## Finding a crystal with a set electron affinity among films with (100) faces

There are 13 candidates, all films with (100) faces. The goal is an electron affinity of 3.687 eV, with a tolerance of 0.080 eV. Calculations use LDA in SIESTA, one crystal at a time. All crystal structures come from an earlier relaxation with PBEsol.

Earlier calculations supply the band gap for each candidate. The table below gives them.

```
candidate           crystal structure                     film  band gap (eV)
Sr2ScVO6(100)                    I4/m                   11.1 Å            1.7
Mg5Zn10Te9Se6(100)                  –  11 Å, Se at the surface            1.7
YAlO3(100)                       Pnma                    8.0 Å            3.5
Na2CdSnTe4(100)                 I-42m                    4.1 Å            1.2
Ga2SeS(100)                    Pmn2_1                    5.6 Å            0.3
TeSe5(100)                         C2                   10.5 Å            0.7
GaInO3(100)                      C2/m                    6.4 Å            1.9
TaAlO4(100)                      C2/m                    5.8 Å            4.2
Al2InSbAs2(100)                  Imm2                    8.4 Å            0.9
Ga3AsN2(100)                     Imm2                    6.9 Å            1.3
Mg3Zn2O5(100)                    C2/m                   13.0 Å            0.3
ZrO2(100)                    P4_2/nmc                   10.8 Å            3.4
MgZnO2(100)                      Pmmn                    6.0 Å            1.0
```

For films with (100) faces, band gap and electron affinity tend to move in opposite directions. Earlier results show a larger band gap mostly paired with a smaller electron affinity. This steers the choice.

1. Candidate one is GaInO3(100). Result: 5.195 eV.
2. Too high. TaAlO4(100), with a larger band gap of 4.2 eV, comes next. It yields 3.691 eV.

This crystal fits the requirement. No further candidates are needed.